Among 11 crystals that contain selenium, we looked for one with a maximum zone-centre phonon frequency without LO shift of 265.8 cm⁻¹, within 8.0 cm⁻¹. The maximum zone-centre phonon frequency without LO shift was calculated with PBE+D3(BJ) in VASP 6.6.1, candidate by candidate.

We already had the mean atomic mass of all candidates. Here it is.

| candidate | mean atomic mass (u) |
|---|---|
| WMoSe4 (Pmmn) | 99 |
| Sn3SeS5 (P3m1) | 66 |
| In4Se3S (Pm) | 91 |
| Ga4Te2SeS (Cm) | 81 |
| GeSn3Se4S4 (P3m1) | 73 |
| W2Se3S (P3m1) | 106 |
| ZrPtSe4 (P2/m) | 100 |
| Al4Te2SeS (Cm) | 59 |
| WSeS (R3m) | 98 |
| Al2SeS (R3m) | 41 |
| In4Te2SeS (Cm) | 103 |

We relied on a trend seen in crystals that contain selenium. Where the mean atomic mass was higher, the maximum zone-centre phonon frequency without LO shift was mostly lower. The next candidate was picked on that basis.

1. First came GeSn3Se4S4. Its maximum zone-centre phonon frequency without LO shift was 317.6 cm⁻¹.
2. This was too high. We picked Ga4Te2SeS, with a higher mean atomic mass of 81 u. The result was 308.8 cm⁻¹.
3. Above the target. A crystal with a higher mean atomic mass was needed. We took In4Se3S (91 u), which gave 269.1 cm⁻¹.

This crystal met the target of 265.8 cm⁻¹. The search ended.